The question is which number of layers brings the effective hole mass of InS (R-3m) to 2.72 mₑ, within 0.03 mₑ. Each run uses rVV10 in the unnamed code. Available settings for runs: 1, 2, 3 and 4 layers, and none in between.

The first run, at 4 layers, gives 2.63 mₑ. The first run used the extreme setting and gave a value that is too low, so only settings on one side remain. The next is 3 layers, which gives 2.66 mₑ.

Not far enough yet. Continuing to 2 layers gives 2.73 mₑ. This is within tolerance of the target, 2.72 mₑ, and the search ends after three runs.